The question for B2PN (Amm2) is at which strain along [100] under uniaxial stress its volume per atom reaches 10.57 Å³, within 0.02 Å³. We are answering it with GFN1-xTB calculations in tblite 0.8.0. For now, the set of settings we can run is limited to -4.5, -3, -1.5 and 0 %.

We started at 0 % and got 10.66 Å³.

So far the result is too high. Since stretching a crystal usually gives it more volume, we moved to −3 % next, and that gave 10.46 Å³.

Drawing a straight line through the last two results puts the target near −1.4 %. We ran the closest available setting, −1.5 %, and got 10.56 Å³.

We are now within the tolerance of the target, so no further runs are needed. In total the search took three runs.